Among 8 crystals of space group P2, a crystal with a minimum direct gap of 4.398 eV, to within 0.090 eV, was sought. Candidates were calculated one after another with mBJ, using VASP 6.6.1. These calculations were performed on structures relaxed in advance with r2SCAN.

The candidates are listed below together with their mean atomic mass, which was known in advance.

| candidate | mean atomic mass (u) |
|---|---|
| ZrHfGe2O8 | 45 |
| YScTaNbO8 | 45 |
| SiGeSnO6 | 35 |
| HfSiGeO6 | 42 |
| TiSiGeO6 | 27 |
| ZrSiGeO6 | 32 |
| Sc2TaNbO8 | 41 |
| LaYTaNbO8 | 52 |

Earlier work on crystals of space group P2 had shown a general tendency for a higher mean atomic mass to accompany a smaller minimum direct gap, and the search followed this tendency.

The search began with YScTaNbO8, which gave a minimum direct gap of 4.637 eV.

To lower the result, a candidate with a higher mean atomic mass was selected, namely LaYTaNbO8 (52 u). It gave 4.406 eV.

With this result the search was complete, as the crystal met the target.